**The biaxial strain in the (0001) plane that gives HfTiS4 (P-3m1) a chosen maximum zone-centre phonon frequency without LO shift**

For HfTiS4 (P-3m1), the maximum zone-centre phonon frequency without LO shift depends on biaxial strain in the (0001) plane. The aim is a value of 378.04 cm⁻¹, within 2.00 cm⁻¹. The calculations are done with r2SCAN+D3(BJ) in VASP. The settings at which a calculation may be performed are restricted to -2, -1, 0, +1 and +2 %.

Start at 0 %. The result is 368.27 cm⁻¹. The value is below the target. The direction is not yet known. A second run at +1 % gives 358.44 cm⁻¹. A linear estimate from the last two runs points to about -1.0 %. The run at -1 % is the nearest possible. Its value is 378.50 cm⁻¹. The target is 378.04 cm⁻¹, and this is within the tolerance. We stop here.